Using r2SCAN in VASP 6.6.1, we calculate the density of 14 crystals that contain nickel one after the other until one of them comes within 0.2 g/cm³ of 7.3 g/cm³.

The mean atomic mass is known beforehand for all candidates and is given in the following table.

| candidate | mean atomic mass (u) |
|---|---|
| Ni4Si3Sn (Pmm2) | 54.72 |
| GdNiBi (half-Heusler) | 141.64 |
| NiCuAg2Sn2 (Immm) | 95.90 |
| Co3Ni (Cu3Au type) | 58.87 |
| Li3Fe3NiO8 (R-3m) | 25.00 |
| Fe3Co4Ni2Si3 (P-3m1) | 50.41 |
| Ni3Ag3Sn2 (Pm) | 92.14 |
| Al7Ni5Pt2 (P2/m) | 62.32 |
| YNi3 (R-3m) | 66.25 |
| NiCu2Sn (P-6m2) | 76.12 |
| NiPt4W2Si5 (Pm) | 112.26 |
| La2NiSnO6 (P4/mmm) | 55.12 |
| NiSi (rock salt) | 43.39 |
| Al3CoNiPt (Amm2) | 65.61 |

Earlier results for crystals that contain nickel show that those with a higher mean atomic mass mostly also have a higher density. We used this to guide the choice of candidates.

Our first candidate, Al3CoNiPt, gives a density of 8.6 g/cm³.

To bring the value down, we take NiSi, which has a lower mean atomic mass (43.39 u). This gives 5.5 g/cm³.

A straight-line estimate through the latest two results gives a mean atomic mass of about 56.29 u. Of the candidates not yet calculated, La2NiSnO6 lies nearest, at 55.12 u, and yields 7.2 g/cm³.

That matches the target of 7.3 g/cm³, and the search stops after three runs.